**Matching a wanted Young's modulus across crystals that contain vanadium**

Which of 12 crystals that contain vanadium has a Young's modulus of 522.61 GPa, within 20.00 GPa? The Young's modulus is calculated with PET-OMat-S in UPET 0.3.1, one candidate at a time. Table: formation energy for each candidate, taken from earlier calculations.

```
candidate         formation energy (eV/atom)
TaV7N8 (Fmm2)                         −1.212
Ta4VN5 (P-6m2)                        −1.172
VSnPbC (P3m1)                          0.726
HfVAsP (Imm2)                         −0.724
VW2CN2 (Amm2)                         −0.445
Zr3VRuMoSi3 (Pm)                      −0.755
Ta3VC4 (C2/m)                         −0.575
V2CrWN2 (P4mm)                        −0.665
VCu8 (I4/mmm)                          0.097
V8Pt (I4/mmm)                         −0.198
HfNb2VN4 (P2/m)                       −1.170
VSi3C4 (P3m1)                         −0.087
```

Among crystals that contain vanadium, a higher formation energy mostly goes with a lower Young's modulus, as earlier results show. The search uses this to pick candidates. The first candidate is Zr3VRuMoSi3, with a Young's modulus of 211.55 GPa. Below the target: the next choice is TaV7N8, with a lower formation energy of −1.212 eV/atom, giving 602.66 GPa. A straight line through the last two points reaches the target at a formation energy near −1.118 eV/atom. Closest among the rest is HfNb2VN4, with −1.170 eV/atom, giving 314.63 GPa. This is too low, so the next candidate has a lower formation energy: Ta4VN5, at −1.172 eV/atom. It gives 524.48 GPa. The match is within the tolerance, so the search over crystals is complete.